# Locating the biaxial strain in the (100) plane at which Rb2S3 (Cmc2_1) reaches a target strain normal to the plane

At which biaxial strain in the (100) plane does the strain normal to the plane of Rb2S3 (Cmc2_1) reach 0.47 %, within 0.08 %? This is answered with PET-OMat-S calculations in UPET. The available settings are limited to -1, -0.5, +0.5 and +1 %.

The first run, at -1 %, gives 0.88 %. The last result was too high. Given that a crystal that is stretched in a plane usually gets thinner across it, +0.5 % is chosen next. It yields -0.30 %. The last two runs, joined by a straight line, put the target near -0.48 %. The run at -0.5 %, the closest setting available, gives 0.50 %. This meets the target of 0.47 % within tolerance, so no further runs are needed.

The following table lists each of the runs above in the order in which they were carried out.

| strain (%) | normal strain (%) |
|---|---|
| -1 | 0.88 |
| 0.5 | -0.30 |
| -0.5 | 0.50 |